Search over biaxial strain in the (0001) plane for a target density of LaLuO3 (P3m1)

Calculations with PBE in VASP are used to find the biaxial strain in the (0001) plane at which the density of LaLuO3 (P3m1) comes to 8.23 g/cm³, within 0.01 g/cm³. Calculations can be carried out only at the following settings: -2.4, -1.6, -0.8 and 0 %.

A first run was made at 0 %, giving 8.17 g/cm³. The result so far is too low. Given that stretching a crystal usually lowers its density, the appropriate next setting is -0.8 %, and the value obtained with it is 8.23 g/cm³. The result lies within the tolerance of the target, and no further runs are made. In total, two runs were required.